Candidate selection for a required isotopically pure lattice thermal conductivity at 300 K among crystals of three elements

Which of 10 crystals of three elements has an isotopically pure lattice thermal conductivity at 300 K of 26.8 W/(m K), within 2.0 W/(m K)? Candidates are calculated one by one, using PET-OMat-S in UPET 0.3.1. Values of transverse speed of sound from earlier calculations are available for all candidates and are given here.

```
candidate  structure  transverse speed of sound (km/s)
Al2In3P5         R3m                             3.060
KNaTe         P4/nmm                             1.781
CuInS2         I-42d                             2.311
ZnHgS2        P6_3mc                             1.969
LaAlO3          R-3c                             4.250
MgSnO3           R-3                             3.677
Al7As6P          R3m                             3.452
CdAl2O4       spinel                             3.796
B2SbAs         P-4m2                             4.074
Al6SbP5         P3m1                             3.829
```

The selection draws on earlier results for crystals of three elements, in which a higher transverse speed of sound has mostly been accompanied by a higher isotopically pure lattice thermal conductivity at 300 K.

The first candidate is Al7As6P, with an isotopically pure lattice thermal conductivity at 300 K of 47.6 W/(m K).

Since the value is too high, the search moves to a lower transverse speed of sound and takes Al2In3P5 (3.060 km/s), which yields 26.8 W/(m K).

The result lies within tolerance of the target of 26.8 W/(m K), so the search closes with this crystal.